The lattice parameter a of Ba2ZrTiO6 (Fm-3m) as we varied the pressure

We wanted to find the pressure at which Ba2ZrTiO6 (Fm-3m) had a lattice parameter a of 7.997 Å, give or take 0.010 Å. For that we ran PET-OMAD-S in UPET. Only the settings 0, 5, 10 and 20 GPa are admissible for the calculations.

We started at 0 GPa and got 8.149 Å. Since pressure usually shortens the lattice parameters, and our value was too high, we went to 5 GPa next. It came out at 8.070 Å. Going by a straight line through the two latest results, the target sat at roughly 9.6 GPa. The closest setting on offer was 10 GPa, which came out at 8.001 Å. That fell inside the tolerance, and we were done after three runs.

To keep track, we put all of those runs into one table, in the order we ran them.

```
pressure (GPa),a (Å)
0,8.149
5,8.070
10,8.001
```